# Screening of crystals of space group P-4m2 by volume per atom

Among 11 crystals of space group P-4m2, a crystal with a volume per atom within 0.90 Å³ of 30.77 Å³ is sought. Each candidate is calculated in turn with PBEsol, using GPAW. The following table lists the mean atomic mass of each candidate, which is already available.

| candidate | mean atomic mass (u) |
|---|---|
| AlBN2 | 16.5 |
| Pb2TeS | 143.5 |
| Cd2TeSe | 107.8 |
| Be4Te3Se | 62.2 |
| VGe2Sn | 78.7 |
| GaInSb2 | 107.0 |
| AlIn5P6 | 65.6 |
| SiC3 | 16.0 |
| SiGe2Sn | 73.0 |
| Ti2MnAl2FePd2 | 59.2 |
| AlInB4As2P4 | 38.2 |

Among crystals of space group P-4m2, a higher mean atomic mass has mostly gone with a larger volume per atom in earlier results, and the search uses this as a guide.

The first candidate is AlIn5P6, with a volume per atom of 24.40 Å³. The value is too low, so we turn to VGe2Sn, whose mean atomic mass is higher at 78.7 u. Its result is 25.32 Å³. This is too low, so a crystal with a higher mean atomic mass is next: GaInSb2, with a mean atomic mass of 107.0 u. It gives 31.34 Å³. This result lies within the tolerance, so this crystal is the one looked for.